Among 8 crystals that contain platinum, a crystal with a formation energy of -0.785 eV/atom within 0.020 eV/atom is sought. The formation energy is calculated for one candidate at a time, with PBE+D3(BJ) in GPAW 26.7.0.

Known values of mean atomic mass for all candidates are given in the following table.

| candidate | structure | mean atomic mass (u) |
|---|---|---|
| ZrPtSe3S | P3m1 | 93 |
| TiPtSe3S | P3m1 | 85 |
| HfPtSe3S | P3m1 | 107 |
| VPtTe2Se2 | Pm | 110 |
| HfPt2Te5Se | P3m1 | 143 |
| Pt3Te2Se4 | C2/m | 128 |
| Pt3SnSe6S2 | P2/m | 103 |
| PdPtTe2 | C2/m | 139 |

For crystals that contain platinum, earlier results indicate that the formation energy is mostly higher where the mean atomic mass is higher. Candidates are chosen accordingly. The search starts with VPtTe2Se2, which gives -0.364 eV/atom. As the last value lies above the target, TiPtSe3S, with a lower mean atomic mass of 85 u, follows. It yields -0.785 eV/atom. This is the crystal that was looked for. The search is concluded after two runs.